## Selecting one of the crystals of space group Imm2 by its band gap

We search 13 crystals of space group Imm2 for a band gap of 3.32 eV within 0.10 eV. The band gap of each candidate is calculated separately with PW91 in SIESTA 5.4.2. The structures were not relaxed with the method used here but with PBE. Below, each candidate is listed with its known mean atomic mass.

```
candidate     mean atomic mass (u)
BaSrZr2O6                     50.3
Sc3AlGaN5                     30.2
Si3GeO8                       23.7
Zn2CuO3                       40.4
CuAuSn2                      124.5
CaHfAl2O6                     36.9
Zn2SnO3                       49.6
Zn2CdO3                       48.5
Al2In3Sb3As2                  91.4
MgZn2O3                       33.8
RuOs3                        167.9
Ru3Os                        123.4
VNiPt                        101.6
```

For crystals of space group Imm2, earlier results link the mean atomic mass to the band gap. Those with a higher mean atomic mass mostly have a smaller band gap. The search makes use of this trend. The search starts with Al2In3Sb3As2, which gives 0.00 eV. This result is too low, so the next candidate should have a lower mean atomic mass. It is Sc3AlGaN5, with a mean atomic mass of 30.2 u, and gives 0.85 eV. Too low a result calls for a lower mean atomic mass. The candidate Si3GeO8, at 23.7 u, gives 3.40 eV. This crystal meets the target within the tolerance. The search is complete.